A search among crystals of space group R3m for a specified minimum optical phonon frequency

Which of 12 crystals of space group R3m has a minimum optical phonon frequency of 38.68 cm⁻¹, within 3.00 cm⁻¹? The minimum optical phonon frequency is calculated for one candidate at a time with PET-OMat-S in UPET. Values of the bulk modulus, known from earlier calculations, are listed for all candidates below.

```json
[
  {"candidate": "Pb7Se3S4", "bulk modulus (GPa)": 48},
  {"candidate": "SrZrPd2As2", "bulk modulus (GPa)": 72},
  {"candidate": "GeSnTeS", "bulk modulus (GPa)": 30},
  {"candidate": "Ge7Sn3", "bulk modulus (GPa)": 47},
  {"candidate": "In2Ni3PBr", "bulk modulus (GPa)": 69},
  {"candidate": "HfNb4C2N3", "bulk modulus (GPa)": 269},
  {"candidate": "HfWSiC", "bulk modulus (GPa)": 188},
  {"candidate": "MoSiC2", "bulk modulus (GPa)": 202},
  {"candidate": "Ga4InSb4P", "bulk modulus (GPa)": 45},
  {"candidate": "CoSnSb2", "bulk modulus (GPa)": 48},
  {"candidate": "In4AsP2N", "bulk modulus (GPa)": 61},
  {"candidate": "ZrHf4CN4", "bulk modulus (GPa)": 240}
]
```

For crystals of space group R3m, previous results indicate that the minimum optical phonon frequency is mostly higher where the bulk modulus is higher. The choice of candidates is guided accordingly.

Pb7Se3S4 is calculated first. Its minimum optical phonon frequency is 19.56 cm⁻¹. The value lies below the target. Moving to a higher bulk modulus, the next choice is SrZrPd2As2 (bulk modulus: 72 GPa), with the result 43.79 cm⁻¹. The straight line through the two most recent results reaches the target near a bulk modulus of 67 GPa. In2Ni3PBr, with 69 GPa, is the closest candidate left. Its result is 79.45 cm⁻¹. The value for In2Ni3PBr runs counter to the rule of thumb, moving away from the target. Bulk modulus is therefore not the sole guide, and further candidates are considered. Being too high, the last result points to a lower bulk modulus. In4AsP2N, with 61 GPa, is calculated next and gives 37.62 cm⁻¹. This crystal therefore meets the requirement, and the search concludes after four runs.